### Tuning the density of Cu3AsS4 (P-43m) by biaxial strain in the (111) plane

I ask at which biaxial strain in the (111) plane the density of Cu3AsS4 (P-43m) reaches 4.263 g/cm³, within 0.009 g/cm³, and answer it with HSE06 calculations in the unnamed code. Calculations can be done at 0, +1, +2 and +3 % and at no other settings.

The first run, at 0 %, gives 4.438 g/cm³. I next try +2 %, because the current value is too high and stretching a crystal usually lowers its density. The run gives 4.320 g/cm³. Drawing a straight line through the two latest results, I expect the target at roughly +3.0 %. The nearest setting I can use is +3 %. It gives 4.263 g/cm³. The result falls inside the tolerance, and I stop the search at this point.